Calculations with PBEsol, done in SIESTA, are used to find the thickness of a hydrogen-capped film with (11-20) faces at which the minimum direct gap of SiC (wurtzite) comes to 2.70 eV, within a tolerance of 0.02 eV. For reference, the available settings are 6.2, 7.7, 9.2 and 10.8 Å, and no others.

The search starts at 6.2 Å, with a result of 3.28 eV.

A value above the target at the outermost setting leaves settings on one side only. The next, 9.2 Å, yields 2.70 eV.

The value is now close enough to 2.70 eV, and the search ends after two runs.